**Selecting crystals of three elements by band gap**

The target is a band gap of 3.9 eV, within 0.2 eV, among 15 crystals of three elements. Each candidate is calculated in turn with HSE06, using VASP. The crystal structures had been relaxed with PBEsol before these calculations. For every candidate the mean atomic mass is already available:

```json
[
  {"candidate": "ScNiSb (half-Heusler)", "mean atomic mass (u)": 75.14},
  {"candidate": "CaTiO3 (Amm2)", "mean atomic mass (u)": 27.19},
  {"candidate": "GaAgTe2 (P3m1)", "mean atomic mass (u)": 108.20},
  {"candidate": "Ba2PCl (R-3m)", "mean atomic mass (u)": 85.27},
  {"candidate": "In2BSb3 (I-4m2)", "mean atomic mass (u)": 100.95},
  {"candidate": "AgInTe2 (I-42d)", "mean atomic mass (u)": 119.47},
  {"candidate": "ScInO3 (R3c)", "mean atomic mass (u)": 41.55},
  {"candidate": "NaFeO2 (P4_12_12)", "mean atomic mass (u)": 27.71},
  {"candidate": "Pb5Se4S (I4/mmm)", "mean atomic mass (u)": 138.39},
  {"candidate": "LuYO3 (P6_3/mmc)", "mean atomic mass (u)": 62.37},
  {"candidate": "ScBiO3 (Cc)", "mean atomic mass (u)": 60.39},
  {"candidate": "YInN2 (R3m)", "mean atomic mass (u)": 57.94},
  {"candidate": "Y3GaN4 (Pm-3m)", "mean atomic mass (u)": 49.06},
  {"candidate": "MgTa2O6 (C2/m)", "mean atomic mass (u)": 53.58},
  {"candidate": "KPbAs (P6_3/mmc)", "mean atomic mass (u)": 107.07}
]
```

In earlier results for crystals of three elements, crystals whose mean atomic mass is higher mostly had a smaller band gap. The search follows this rule within the family.

For KPbAs, the first candidate, the calculation gives 0.0 eV. The value is below the target. A candidate with a lower mean atomic mass, Y3GaN4 at 49.06 u, gives 0.0 eV. Since the result falls short of the target, CaTiO3 follows, its mean atomic mass being lower at 27.19 u. The result is 3.8 eV. Here the crystal that was looked for is found, and no further candidates are needed.